We seek, among 12 crystals of space group R-3, a crystal with a minimum direct gap of 6.0 eV to within 0.2 eV. Each candidate is calculated in turn with LDA (VWN), using FLEUR MaX-R8.1. It should be said that the structures were not relaxed in these calculations but had been relaxed beforehand with PBEsol.

The candidates are listed below together with their mean atomic mass, which is known already.

```
candidate,mean atomic mass (u)
Li8HfO6,22.0
LiAsF6,24.5
TiZnBr6,74.1
CrIn6O12,49.1
In6MoO12,51.4
ZnSnBr6,82.9
Li2NbBiO6,41.2
In6TeO12,53.1
In6WO12,56.0
Al2O3,20.4
Ba2BiSbO6,70.1
Hf3GeO8,61.3
```

Earlier results for crystals of space group R-3 show that those with a higher mean atomic mass mostly have a smaller minimum direct gap. This guides the choice among the candidates. Taking TiZnBr6 as the first candidate, we obtain a minimum direct gap of 1.2 eV. This is too low, so a crystal with a lower mean atomic mass comes next: Li8HfO6, whose mean atomic mass is 22.0 u. It gives 5.6 eV. As the last result is too low, we move to Al2O3, whose mean atomic mass is lower at 20.4 u, and obtain 5.9 eV. The value lies within the tolerance, so this is the crystal the search was meant to find.